Among 12 crystals that contain manganese, find one with a transverse speed of sound of 3.81 km/s to within 0.08 km/s. Each candidate needs its own PBEsol calculation in the unnamed code.

Each candidate's mean nearest-neighbour distance is already known from earlier work. Here they are.

```
candidate            structure  mean nearest-neighbour distance (Å)
MnCdC2O6                   R-3                                 1.48
MnPtGe                P6_3/mmc                                 2.56
MgMnCu4Si2S8                Pm                                 2.21
MnNiC2O6                   R-3                                 1.45
SrMnTeO6                  P312                                 1.97
Mn3As                    Pm-3n                                 2.31
RbMnF3        cubic perovskite                                 2.28
SrMnSeO6                  P312                                 1.90
BaSrMn2F12                R-3m                                 1.92
SrMnSO6                   P312                                 1.79
Mn4N                     Pm-3m                                 2.00
MnSe                    Cmc2_1                                 2.46
```

Earlier work on crystals that contain manganese helps here. In those crystals, the transverse speed of sound mostly falls as the mean nearest-neighbour distance rises. So we pick candidates accordingly.

SrMnTeO6 comes first. Its transverse speed of sound is 3.16 km/s.

The value falls short. We choose SrMnSO6 next, since its mean nearest-neighbour distance, 1.79 Å, is smaller. It gives 3.81 km/s.

This crystal meets the target of 3.81 km/s. The search is complete.